We search 11 crystals of three elements for one with a maximum zone-centre phonon frequency without LO shift of 508 cm⁻¹, within 10 cm⁻¹, and calculate the maximum zone-centre phonon frequency without LO shift with LDA in VASP for one candidate at a time.

Below, we list the mean atomic mass of each candidate, available before the search.

| candidate | structure | mean atomic mass (u) |
|---|---|---|
| AlCo2Pb2 | P-3m1 | 111.8 |
| TiAlRu2 | Heusler | 69.2 |
| Ga2SbP | P-4m2 | 73.0 |
| Sc3InN4 | Cmmm | 38.2 |
| MoSiGe | I4mm | 65.6 |
| AlIn2N3 | P-3m1 | 49.8 |
| InAuO | P4/mmm | 109.3 |
| MgZnO2 | R-3m | 30.4 |
| MgInGe | half-Heusler | 70.6 |
| NaSbF4 | R-3m | 36.8 |
| TiNbMo2 | Heusler | 83.2 |

For crystals of three elements, earlier results show that the maximum zone-centre phonon frequency without LO shift mostly falls as the mean atomic mass rises, with a higher mean atomic mass giving a lower maximum zone-centre phonon frequency without LO shift. This steers the search.

1. For MoSiGe, the first candidate, we get 364 cm⁻¹.
2. To bring the value up, we take Sc3InN4, a crystal with a lower mean atomic mass of 38.2 u. The result is 633 cm⁻¹.
3. By linear estimate from the last two results, the target lies near a mean atomic mass of 50.9 u. The closest remaining candidate, AlIn2N3 at 49.8 u, gives 619 cm⁻¹.

This report ends the search with no match. The results and the search rule narrow the mean atomic mass of the wanted crystal to a range from 49.8 u to 65.6 u. The candidates we have not yet tried all lie outside that range. Of the results we have, AlIn2N3's 619 cm⁻¹ comes closest.